**Locating a given formation energy among crystals that contain aluminium**

The aim is to identify, among 17 crystals that contain aluminium, a crystal whose formation energy is -3.308 eV/atom to within 0.100 eV/atom. Candidates are calculated one after another with SevenNet-0 using SevenNet. For reference, the volumes per atom of the candidates, taken from earlier calculations, are as follows.

```
candidate          structure  volume per atom (Å³)
Sc4AlN5                 C2/m                 10.89
AlIn4N5               I4/mmm                 12.33
Pr2TiAlO6                R-3                 11.68
Al6Co2Pt2RhRu           I4mm                 13.28
LuAlO3                   R-3                 11.05
ScAlGaInSe6               R3                 23.66
AlInCu          half-Heusler                 18.91
Li3AlGa2S5O               Cm                 15.87
Al3GaIn2N6              P31m                 12.54
AlInSbN                 P3m1                 22.00
AlBPN                   P3m1                 11.61
Al8Co3                  C2/m                 13.37
AlGaSbN                P-6m2                 22.03
Hf6AlC7                 R-3m                 12.21
Li2Al2SiGe3O12            P1                 10.77
La2AlBiO6               C2/m                 14.13
YAlO3                 I4/mcm                 10.34
```

The choice of candidate is guided by earlier results for crystals that contain aluminium: where the volume per atom is larger, the formation energy is mostly higher as well.

The search starts with Al8Co3, which gives -0.326 eV/atom. As the result exceeds the target, the next candidate should have a smaller volume per atom. YAlO3, with 10.34 Å³, yields -3.304 eV/atom. The result is close enough to -3.308 eV/atom, so this is the crystal that was looked for. The search took two runs.